# Searching crystals of two elements for a target density

This search goes through 12 crystals of two elements looking for a density of 6.2 g/cm³, within 0.2 g/cm³. We run PBE in VASP on one candidate at a time. The table gives the known mean atomic mass of each candidate.

<table>
<tr><th>candidate</th><th>structure</th><th>mean atomic mass (u)</th></tr>
<tr><td>BeC2</td><td>P-3m1</td><td>11</td></tr>
<tr><td>Zr2In3</td><td>R-3m</td><td>105</td></tr>
<tr><td>Ta2C</td><td>R-3m</td><td>125</td></tr>
<tr><td>Be2Si</td><td>C2/m</td><td>15</td></tr>
<tr><td>CaO</td><td>P6_3/mmc</td><td>28</td></tr>
<tr><td>GdSi3</td><td>Cu3Au type</td><td>60</td></tr>
<tr><td>In2O</td><td>P-3m1</td><td>82</td></tr>
<tr><td>B5As2</td><td>R-3m</td><td>29</td></tr>
<tr><td>In4H3</td><td>P-43m</td><td>66</td></tr>
<tr><td>ZrSi7</td><td>P-6m2</td><td>36</td></tr>
<tr><td>Pr2B</td><td>Pnnm</td><td>98</td></tr>
<tr><td>BeH2</td><td>Cmcm</td><td>4</td></tr>
</table>

For crystals of two elements, past results suggest that a higher density usually comes with a higher mean atomic mass. We pick candidates with that in mind.

Our first calculation, for B5As2, gives 3.8 g/cm³. Too low. Going to a higher mean atomic mass, we tried GdSi3 (60 u) and got 5.6 g/cm³. Drawing a straight line through the two latest results, the target should sit at a mean atomic mass of roughly 70 u. Among those left, In4H3 is nearest at 66 u. Its result is 5.8 g/cm³. The value is too low, so we went for In2O, which has a higher mean atomic mass of 82 u. It gives 6.3 g/cm³. That matches the target of 6.2 g/cm³, so this crystal is our answer and the search is done.